Tuning the change in volume per atom of Rh5B4 (P6_3/mmc) by pressure

The question is at which pressure the change in volume per atom of Rh5B4 (P6_3/mmc) reaches -3.35 %, within 0.20 %. We answer it with r2SCAN calculations in VASP. Each run must use one of the settings 5, 10, 15 and 20 GPa. Other settings are not available.

The first run, at 5 GPa, gives -1.78 %.

Because the opening run was made at an extreme setting and already gave a value that is too high, the search can only move in one direction. We continue with 10 GPa, which yields -3.39 %. The result is within the tolerance, which completes the search. In total we made two runs.